Which of 9 crystals of three elements has an effective electron mass of 0.435 mₑ, within 0.030 mₑ? We calculate the effective electron mass for one candidate at a time with LDA in CP2K. The crystal structures were relaxed with r2SCAN+D3(BJ) before these calculations. Earlier calculations give the band gap of every candidate. The values are listed below.

| candidate | structure | band gap (eV) |
|---|---|---|
| AlB5N6 | P-62m | 3.67 |
| Bi2SeO5 | Aem2 | 2.69 |
| Ga2Ge4O11 | P-1 | 1.85 |
| In2Ge4O11 | P-1 | 0.93 |
| Al4Se3S | P3m1 | 1.09 |
| GaB5N6 | P-62m | 3.71 |
| Al2Ge4O11 | P-1 | 2.17 |
| ScB6N7 | Fmm2 | 1.54 |
| Ga3InS4 | P3m1 | 1.06 |

The search relies on a rule for crystals of three elements. From earlier results, those with a larger band gap mostly show a larger effective electron mass. The search begins with Bi2SeO5, which gives 0.577 mₑ. The result is above the target. Next is Al2Ge4O11, whose band gap is smaller, at 2.17 eV. It gives 0.434 mₑ. With 0.434 mₑ, Al2Ge4O11 meets the target of 0.435 mₑ. The search used two runs.